Target: Grüneisen parameter of InN (wurtzite) equal to 0.644, within 0.008. The pressure needed is found from PBEsol calculations in Quantum ESPRESSO 7.5. The available settings are limited to 0, 1.5, 3 and 6 GPa.

The first run is made at 0 GPa. Result: 0.729. Since the first run, at the outermost setting, came out too high, the search is confined to the settings on one side of it. The next run, at 3 GPa, gave 0.646. This falls within the tolerance, so no further settings were tried.